Which of 16 crystals that contain antimony reaches a mean nearest-neighbour distance of 2.4908 Å, within 0.0200 Å? We answer this with PET-OMAD-S in UPET, calculating one candidate at a time. The following table gives the known mean atomic mass for all candidates.

| candidate | structure | mean atomic mass (u) |
|---|---|---|
| Sc6AlB2Sb | P4/mmm | 44.01 |
| AlSbN2 | R-3m | 44.19 |
| Ga5SbP4 | I-4m2 | 59.43 |
| CuAg2Sb | Pmn2_1 | 100.26 |
| Lu4Sb2AsP | P2/m | 131.16 |
| Ga4BiSb3 | P-43m | 106.64 |
| Al3GaIn5Sb3As6 | P31m | 85.53 |
| In2SbAs3 | P-6m2 | 96.03 |
| Al3In2Sb2P3 | Cm | 64.70 |
| Ga4SbAs2P | Pmm2 | 72.68 |
| Ga3Sb2P5 | R3m | 60.76 |
| Li2CuSb | P6_3/mmc | 49.80 |
| Ga2SbP | I-42d | 73.05 |
| Al7SbAs6 | R3m | 54.30 |
| Al4SbAs3 | R3m | 56.81 |
| AlGaInBiSb4 | I-4 | 113.44 |

The search draws on a trend from earlier results: crystals that contain antimony with a higher mean atomic mass mostly have a larger mean nearest-neighbour distance. The search begins with Al7SbAs6, which gives 2.4696 Å. The result falls short of the target. We pick Al4SbAs3, with a higher mean atomic mass of 56.81 u, and obtain 2.4808 Å. This is the crystal the search looks for, so the search stops.